For HfNbGe4 (F222), the aim is a strain normal to the plane of 0.9 %, within 0.2 %, and the biaxial strain in the (001) plane needed for it is sought through calculations with PET-MAD-S 1.6 in UPET. Runs could be performed at -3, -1.5, +1.5 and +3 % and at no other settings.

To begin with, a run at +1.5 % gives −0.7 %. Here the value was too low, and a crystal that is stretched in a plane usually gets thinner across it. The next setting chosen on that basis was −1.5 %, giving 0.8 %. This meets the target: at −1.5 % the value is 0.8 %, after two runs in all.